**Finding the pressure that gives Li2TaNbO6 (R3) a set lattice parameter c**

The task was to find the pressure that brought the lattice parameter c of Li2TaNbO6 (R3) to 13.48 Å, within 0.04 Å. Calculations were done with PBEsol in Quantum ESPRESSO 7.5. The available runs covered 0, 3, 6, 9 and 12 GPa and no other settings.

The first run, at 0 GPa, gave 14.17 Å.

The value was too high. Since pressure usually shortens the lattice parameters, the next run used 6 GPa, which gave 13.67 Å.

A straight line through the last two runs reached the target at about 8.3 GPa. The nearest available setting was 9 GPa, which gave 13.48 Å.

This met the target of 13.48 Å within the tolerance after three runs in total.